Which strain along [0001] under uniaxial stress gives AuSn (NiAs type) a Fermi velocity of 11.96 ×10⁵ m/s, within 0.01 ×10⁵ m/s? We answer this with r2SCAN calculations in GPAW 26.7.0. Here the calculation accepts only a few settings, namely -1, -0.5, 0, +0.5 and +1 %.

Our first setting is 0 %. It gives 12.04 ×10⁵ m/s.

That is too high, and one run does not show which way to go, so we try -0.5 %. It gives 12.06 ×10⁵ m/s.

That moves us away from the target. We turn round and run at +0.5 %, which gives 12.00 ×10⁵ m/s.

A linear estimate from the last two runs points to about +1.17 %. We run at +1 %, the closest setting we have, and get 11.96 ×10⁵ m/s.

That value lies close enough to the target, 11.96 ×10⁵ m/s, and we stop after four runs.